Calculations with rev-vdW-DF2 in VASP are used to determine the biaxial strain in the (0001) plane at which TaWMo2Se8 (P-6m2) attains an in-plane stress of 6.2 GPa, to within 0.6 GPa. It should be kept in mind that the available settings are restricted to -3, -1.5, +1.5 and +3 %, and no calculation can be performed between or beyond them.

Starting at -3 %, one obtains -7.1 GPa.

It is known that more stretching needs more tensile stress. With the current value too low, this fixes the side on which the search must continue, and the run with -1.5 % returned -3.3 GPa.

The last step went the right way but not far enough, so the next run goes further, to +1.5 %. It gives 3.0 GPa.

A straight line through the last two runs reaches the target at about +3.0 %. The nearest available setting is +3 %, which gives 5.8 GPa.

This meets the target 6.2 GPa within the tolerance, which concludes the search after four runs.

A complete record of the runs, listed in the order of their execution, is given in the table below.

```
strain (%)  in-plane stress (GPa)
-3                           -7.1
-1.5                         -3.3
1.5                           3.0
3                             5.8
```